The search covers 13 crystals of four elements. Target: a minimum direct gap of 1.092 eV, within 0.090 eV. Each candidate is calculated in turn, with PW91 in Quantum ESPRESSO 7.5. All crystal structures come from an earlier relaxation with PBE.

Each candidate's mean atomic mass is listed below. No calculation is needed for it.

| candidate | structure | mean atomic mass (u) |
|---|---|---|
| AlGaBN3 | P3m1 | 25 |
| Al5In2BN8 | P3m1 | 30 |
| BaLa3Sb3S | P-6m2 | 119 |
| HfTiPb2O6 | P4mm | 74 |
| NaBiTeSe | R3m | 110 |
| Zn5TeSe2S2 | I-4m2 | 68 |
| Cs2GaAgCl6 | P-3m1 | 66 |
| ZnCd5SeS5 | P3m1 | 72 |
| Mg3TeSeS | P3m1 | 52 |
| BaBPF10 | P-62m | 28 |
| SrCaTi2O6 | Cmcm | 32 |
| Li2TaNbO6 | R-3 | 38 |
| Li2BiAsF12 | P-1 | 33 |

The choice is guided by earlier results for crystals of four elements. There, a higher mean atomic mass usually means a smaller minimum direct gap.

The search starts with Mg3TeSeS. The result is 1.416 eV. The result exceeds the target. So the search moves to a higher mean atomic mass, picking Cs2GaAgCl6 (66 u). The result is 2.351 eV. The result for Cs2GaAgCl6 moved away from the target. This goes against the rule of thumb. The mean atomic mass alone does not decide the outcome. Since the result lies above the target, I choose a candidate with a higher mean atomic mass. It is HfTiPb2O6 (74 u), and the result is 2.179 eV. The result is too high. Next is NaBiTeSe, with a higher mean atomic mass (110 u). It gives 1.314 eV. By a linear estimate, the target lies near a mean atomic mass of 119 u. The next candidate is BaLa3Sb3S (119 u), the closest left. It gives 1.113 eV. This is the crystal that was looked for. The search took five runs.